**Matching a wanted maximum zone-centre phonon frequency without LO shift within crystals of space group Pmm2**

The 15 crystals of space group Pmm2 are searched for a maximum zone-centre phonon frequency without LO shift of 404.04 cm⁻¹, within 20.00 cm⁻¹, by calculating one candidate at a time with LDA in CP2K.

Earlier calculations give the following values of mean nearest-neighbour distance for the candidates:

| candidate | mean nearest-neighbour distance (Å) |
|---|---|
| Cr2BiIBr2 | 2.57 |
| Si2GeSn | 2.42 |
| Cu3Ag3Sn2 | 2.71 |
| CdPbSeS | 2.62 |
| Si7Ge | 2.34 |
| SnPbSeS | 2.82 |
| ZnHgTeS | 2.47 |
| AlBSbAs | 2.27 |
| Cr2SbIBr2 | 2.55 |
| InBSbAs | 2.26 |
| GaInBiAs | 2.59 |
| AlGa7Sb8 | 2.62 |
| SiGe7 | 2.40 |
| Cr2AsIBr2 | 2.49 |
| AlP3N4 | 1.72 |

Earlier results for crystals of space group Pmm2 show that a larger mean nearest-neighbour distance mostly goes with a lower maximum zone-centre phonon frequency without LO shift. This guides the choice among the candidates.

Si7Ge comes first and gives 512.02 cm⁻¹. The result is too high, so ZnHgTeS follows, with a larger mean nearest-neighbour distance of 2.47 Å. It yields 255.41 cm⁻¹. A linear estimate from the last two results places the target near a mean nearest-neighbour distance of 2.39 Å. The closest remaining candidate is SiGe7, at 2.40 Å, giving 397.06 cm⁻¹. After three runs, SiGe7 meets the target with 397.06 cm⁻¹.